### Target mean nearest-neighbour distance of Si (diamond): determination of the required biaxial strain in the (111) plane

For Si (diamond), the biaxial strain in the (111) plane giving a mean nearest-neighbour distance of 2.3340 Å within 0.0020 Å is located with PBE calculations in CP2K. Only -2, -1, 0, +1 and +2 % are supported as settings for new runs.

The first run, at 0 %, gives 2.3665 Å.
It is known that stretching a crystal usually moves its atoms apart. With the current value too high, −1 % was therefore chosen next, and 2.3502 Å was obtained.
A linear estimate from the last two runs puts the target near −2.0 %. At −2 %, the closest setting available, 2.3345 Å is obtained.
The result at −2 %, 2.3345 Å, meets the target of 2.3340 Å. Three runs were needed in total.